We determine the biaxial strain in the (0001) plane for which the minimum direct gap of Ag3SbS3 (R3c) comes to 0.77 eV, within 0.01 eV, by a sequence of calculations with LDA in VASP. At settings other than -1.2, 0, +1.2 and +2.4 %, no runs could be done.

Starting at 0 %, one obtains 0.69 eV. The value lies below the target. To establish the direction of change, a further run is made at -1.2 %, which yields 0.61 eV.

A straight line fitted through the two latest points meets the target near +1.2 %. The closest setting available, +1.2 %, yields 0.77 eV. The deviation from the target is now within the tolerance, and the search is concluded.